Crystals that contain boron: screening for a target maximum atomic spin moment

Of 8 crystals that contain boron, the one whose maximum atomic spin moment equals 0.528 μB to within 0.020 μB is to be identified. Calculations are done singly, with LDA using VASP 6.6.1. Structural relaxation was carried out separately, with PBEsol, before the present calculations.

For each candidate, the density of states near the Fermi level is available from earlier work and is summarised here.

| candidate | structure | DOS within 0.2 eV of the Fermi level (states/eV per atom) |
|---|---|---|
| MnWB8 | P2/m | 0.202 |
| FeNiB | Fmmm | 1.018 |
| VBO3 | R-3c | 0.447 |
| Co2B | I4/mcm | 1.135 |
| FeB | Cmcm | 0.861 |
| TiBO3 | R-3c | 0.662 |
| MnMoB8 | P2/m | 0.210 |
| MnCrB8 | P2/m | 0.276 |

Previous results for crystals that contain boron point to a common tendency, namely that a higher density of states near the Fermi level mostly accompanies a larger maximum atomic spin moment. This informs the choice.

The first calculation, for VBO3, yielded 1.876 μB. The result exceeds the target. The next candidate is therefore MnMoB8, whose density of states near the Fermi level is lower at 0.210 states/eV per atom. Its result was 0.520 μB. The result matches the target of 0.528 μB, so this is the crystal that was looked for. The search took two runs.